At which biaxial strain in the (0001) plane does the mean nearest-neighbour distance of LiBiO3 (R-3c) equal 1.9489 Å, within 0.0040 Å? Calculations with PBE in VASP settle it. Settings are fixed in advance. They are -2, -1, 0, +1 and +2 %, and runs are possible at these only.

The first run is at 0 %. It gives 1.9690 Å.

So far the result is too high. Since stretching a crystal usually moves its atoms apart, the search moves to -1 %. That run gives 1.9481 Å.

This is within the tolerance. The search ends.